Strain along [0001] under uniaxial stress as a handle on the mean nearest-neighbour distance of Ga5Sb3As2 (R3m)

The question here is which strain along [0001] under uniaxial stress brings the mean nearest-neighbour distance of Ga5Sb3As2 (R3m) to 2.547 Å, with a tolerance of 0.002 Å. The runs were done with PET-OMAD-S in UPET 0.3.1. Only the settings -3, -1.5, 0, +1.5 and +3 % are available for runs.

The search begins with a run at -1.5 %, which gives 2.529 Å. The current result is too low. We know that stretching a crystal usually moves its atoms apart, so we move to +1.5 %, and the value there is 2.548 Å. That is within the tolerance, which ends the search after two runs.